The aim is to identify, from 13 crystals that contain zinc, a crystal whose band gap equals 3.0 eV with a tolerance of 0.1 eV. Candidates are calculated one after another with LAK in VASP. The crystal structures had previously been relaxed with PBEsol.

For each candidate, the mean atomic mass is available in advance and is shown below.

```json
[
  {"candidate": "Zn3Be2O5 (Imm2)", "mean atomic mass (u)": 29.42},
  {"candidate": "ZnPbSeS (P3m1)", "mean atomic mass (u)": 95.90},
  {"candidate": "V2ZnO6 (C2)", "mean atomic mass (u)": 29.25},
  {"candidate": "MgZn3Se2S2 (Fmm2)", "mean atomic mass (u)": 55.31},
  {"candidate": "ZnGeN2 (Pna2_1)", "mean atomic mass (u)": 41.51},
  {"candidate": "ZrZnO3 (R3c)", "mean atomic mass (u)": 40.92},
  {"candidate": "Zn2SbAsO7 (C2/m)", "mean atomic mass (u)": 39.95},
  {"candidate": "Zn4Te3S (Cc)", "mean atomic mass (u)": 84.55},
  {"candidate": "Zn3TeSeS (Imm2)", "mean atomic mass (u)": 72.46},
  {"candidate": "Hf4ZnAl6Ag (C2/m)", "mean atomic mass (u)": 87.43},
  {"candidate": "ZnSn2O5 (Cmcm)", "mean atomic mass (u)": 47.85},
  {"candidate": "ZnCd3Se4 (Cmmm)", "mean atomic mass (u)": 89.81},
  {"candidate": "ZnCu (CsCl type)", "mean atomic mass (u)": 64.46}
]
```

For crystals that contain zinc, earlier data suggest that the band gap is mostly smaller where the mean atomic mass is higher, which is used to direct the search. The initial calculation, for ZnCu, returns a band gap of 0.0 eV. With the value too low, a lower mean atomic mass is sought, and V2ZnO6 (29.25 u) is selected. It returns 3.0 eV. This crystal thus satisfies the target, and the search ends after two runs in total.